The strain along [1-100] under uniaxial stress at which Mn2SeS (P-6m2) has a maximum atomic spin moment of 3.535 μB (tolerance 0.008 μB) is determined from a series of PBE calculations with GPAW. The crystal structures were relaxed beforehand with PBEsol. Calculations are available only at -2, -1, 0, +1 and +2 %.

Run 1: 0 %, result 3.557 μB. This is too high. The direction of the dependence is not yet known, so a second run is made at −2 %. It gives 3.471 μB. The target is bracketed by the runs at −2 % and 0 %. A run at −1 %, in between, yields 3.516 μB. The target 3.535 μB lies between the results for −1 % and 0 %, which are adjacent settings. Neither is within the tolerance. Of the two, −1 % is closer (3.516 μB). A straight line between them gives about −0.5 % for the target.